Strain along [110] under uniaxial stress required for a target volume per atom in TiCr2WC2 (P4mm)

The question here is at which strain along [110] under uniaxial stress the volume per atom of TiCr2WC2 (P4mm) reaches 10.885 Å³, within 0.010 Å³. Calculations with PET-MAD-S 1.6 in UPET are used to answer it. The available settings are limited to -1.5, -0.75, 0, +0.75 and +1.5 %, and no runs are possible between or beyond them.

A first run at 0 % gives 10.829 Å³.

So far the result is too low. It is known that stretching a crystal usually gives it more volume, and this points to +0.75 % as the next setting. That run gives 10.883 Å³.

That result is close enough to 10.885 Å³, and the search stops.